The task is to find the biaxial strain in the (111) plane at which BaSnO3 (cubic perovskite) has a maximum zone-centre phonon frequency without LO shift of 684.82 cm⁻¹. A deviation of 4.00 cm⁻¹ is allowed. Each run is a calculation with PBEsol, done in the unnamed code. A calculation is possible at -3, -2, -1 and 0 %, but at no other setting.

The first run is at 0 %. It gives 611.69 cm⁻¹. Step 2. The value from the first run is too low. That run used an end setting, so all remaining settings lie on one side of it. We take -1 % next. The result is 636.73 cm⁻¹. Fit a straight line to the last two points. The target falls at about -2.9 %. So the next run is at -3 %. It gives 684.34 cm⁻¹. This is within the tolerance, so the search ends.